This search concerned the strain along [11-20] under uniaxial stress needed for SiGe7 (P3m1) to reach a maximum zone-centre phonon frequency without LO shift of 402.2 cm⁻¹, within 0.5 cm⁻¹. The maximum zone-centre phonon frequency without LO shift was calculated with r2SCAN, using GPAW. Runs could be performed only at -2.25, -1.5, -0.75 and 0 %.

At −2.25 %, the first run gave 405.7 cm⁻¹. At the outermost setting the value was too high. This left the settings on one side only, and of these −1.5 % was taken next. It gave 402.3 cm⁻¹. The result lay within the tolerance of the target, so the search for 402.2 cm⁻¹ was complete after two runs.